**A target Debye temperature among crystals that contain bismuth**

Calculations with PBEsol, run in VASP 6.6.1, are used here to find which of 15 crystals that contain bismuth has a Debye temperature of 360.86 K, within a tolerance of 8.00 K, testing one candidate at a time. Each candidate comes with a known mean atomic mass, as listed here.

```
candidate             mean atomic mass (u)
YNiBi (half-Heusler)                 118.9
PtBi2 (Pa-3)                         204.3
SrBi2O6 (P-31m)                       66.8
Cs2LiBiCl6 (Fm-3m)                    69.4
InNi2AuBi (P3m1)                     127.6
Sr2BiSbO6 (C2/m)                      60.2
Al4Bi3As (P-4m2)                     101.2
BaPbBi2 (P4/mmm)                     190.6
Sc2BiSb (P4/mmm)                     105.2
NbSiBi (P4/nmm)                      110.0
Al4Bi2SbAs (P-4m2)                    90.3
In2BiAs (P-4m2)                      128.4
Al2GaBiAs2 (I-4m2)                    80.4
Bi3Sb (Pm)                           187.2
YSc3Ni4Bi4 (P-43m)                   107.9
```

Earlier results for crystals that contain bismuth show that those with a higher mean atomic mass mostly have a lower Debye temperature. This trend guides the choice among the candidates.

1. For Cs2LiBiCl6, tried first, the Debye temperature is 183.46 K.
2. Since the value falls short, the search moves to Sr2BiSbO6, whose mean atomic mass of 60.2 u is lower. It gives 358.13 K.

This result is within the tolerance, and so this crystal is the answer to the search.